A set effective electron mass sought among crystals that contain caesium

Goal: among 10 crystals that contain caesium, a crystal with an effective electron mass of 0.23 mₑ (within 0.01 mₑ). Each candidate was run singly with PBE in PySCF. Geometry: relaxed with PBEsol prior to the calculations recorded here. Earlier calculations had given the minimum direct gap for every candidate. These values are listed below.

| candidate | structure | minimum direct gap (eV) |
|---|---|---|
| CsPbIBrCl | Pmmm | 1.32 |
| CsGeBrCl2 | P4/mmm | 0.36 |
| CsAlSe2 | Fd-3m | 0.44 |
| Cs2HgS2 | Pbam | 2.34 |
| Cs2BaSnI6 | P4/m | 1.47 |
| CsF | rock salt | 5.94 |
| Cs2HgTe2 | Pbam | 1.86 |
| Cs3I2Br | I4/mmm | 4.02 |
| Cs2SnPbCl6 | P4/mmm | 1.11 |
| CsPbBrCl2 | P4/mmm | 1.44 |

The next candidate was chosen using earlier results for crystals that contain caesium, in which a larger minimum direct gap mostly came with a larger effective electron mass.

The first crystal calculated was CsPbBrCl2, with a result of 0.19 mₑ.

Result too low. Moved to a larger minimum direct gap with Cs2HgTe2 (1.86 eV): 0.36 mₑ.

The last two results, joined by a straight line, placed the target near a minimum direct gap of 1.54 eV. The nearest candidate left, Cs2BaSnI6 at 1.47 eV, was run next and gave 0.23 mₑ.

Its result lay within the tolerance, so this was the crystal looked for. The search ended after three runs.